Here are 11 crystals that contain iron. We want one whose maximum lasting d-shell moment comes to 2.842 μB, within 0.060 μB. Candidates are calculated one after another with PBEsol+DMFT in w2dynamics 1.1.5 on the bands of Quantum ESPRESSO 7.5. The crystal structures were relaxed beforehand with r2SCAN. The calculations assume a paramagnet at 600 K. The following table shows the maximum instantaneous d-shell moment of each candidate. These values come from earlier calculations.

```
candidate	max. instantaneous moment of a d shell (μB)
ScFeCo (Imma)	2.15
FePt3 (Cu3Au type)	3.06
BiFeO3 (R3c)	4.71
Fe2Ni4Pt3 (C2/m)	2.86
FeNi6Sn (P4/mmm)	2.80
FeGePb (Pbcm)	2.25
AlGaFe2Co4 (P4/nmm)	2.80
FeNi (P4/mmm)	2.59
FeGe (P2_13)	1.89
FeNiPt2 (P4/mmm)	2.98
FeCo4Ni4 (I4/mmm)	2.60
```

In earlier results for crystals that contain iron, those with a larger maximum instantaneous d-shell moment mostly had a larger maximum lasting d-shell moment. This rule shapes which candidate comes next. The first candidate is FeCo4Ni4. Its maximum lasting d-shell moment comes out at 2.245 μB. That is too low, so the next candidate should have a larger maximum instantaneous d-shell moment. The choice is FePt3, whose maximum instantaneous d-shell moment is 3.06 μB. It gives 2.920 μB. Drawing a straight line through the last two results suggests a maximum instantaneous d-shell moment of about 3.01 μB. Next is FeNiPt2, which comes nearest with 2.98 μB. It returns 2.815 μB. This crystal is the one the search was looking for.